# The band gap of crystals that contain gallium: a search for a given value

Among 10 crystals that contain gallium, a crystal with a band gap of 0.9 eV, within 0.1 eV, was sought. Candidates were calculated one after another with HSE06@PBE in GPAW. The structures used here had previously been relaxed with r2SCAN. The mean atomic mass of each candidate was already known and is listed in the following table.

| candidate | structure | mean atomic mass (u) |
|---|---|---|
| GaBN2 | P-4m2 | 27 |
| Ga8As5P3 | Amm2 | 64 |
| Ga3InP4 | I-42m | 56 |
| NbGaO4 | P2_1/c | 38 |
| GaInH6N2F6 | Cm | 21 |
| AlGaCdTe2S2 | C2 | 75 |
| CsGaS2 | C2/c | 67 |
| Ga3InSbP3 | Cm | 67 |
| Al2GaIn3As6 | Pm | 76 |
| Ga7InAs8 | Pm | 75 |

Earlier results for crystals that contain gallium showed that those with a higher mean atomic mass mostly had a smaller band gap, and this guided the choice of candidates.

For the first candidate, Ga3InSbP3, the calculation gave a band gap of 1.1 eV. Since the result was too high, the next candidate was chosen with a higher mean atomic mass. This was AlGaCdTe2S2 (75 u), which gave 2.0 eV. The result for AlGaCdTe2S2 moved away from the target, against the rule of thumb, which showed that the mean atomic mass was not all that mattered. The search was continued. To bring the value down, the search moved to a higher mean atomic mass: Al2GaIn3As6, with 76 u, gave 1.0 eV. The search therefore ended with this crystal, which came within the tolerance of the target.